To establish the strain along [001] under uniaxial stress at which the density of GeSnO4 (Cmmm) equaled 6.515 g/cm³ to within 0.006 g/cm³, a series of PBEsol calculations was run in GPAW 26.7.0. Only the settings -3, -1.5, 0, +1.5 and +3 % were available for the calculations.

The first run, at 0 %, gave 6.557 g/cm³.

The next step followed from the fact that stretching a crystal usually lowers its density. Given that the value so far was too high, +1.5 % was evaluated and produced 6.527 g/cm³.

Continuing in the same direction beyond the last setting, a run at +3 % gave 6.497 g/cm³.

No setting satisfied the tolerance. The target of 6.515 g/cm³ fell between the results for +1.5 % and +3 %, which are neighbours among the available settings. +1.5 % gave the nearest value, 6.527 g/cm³. A straight-line interpolation between the two results reached the target at about +2.1 %.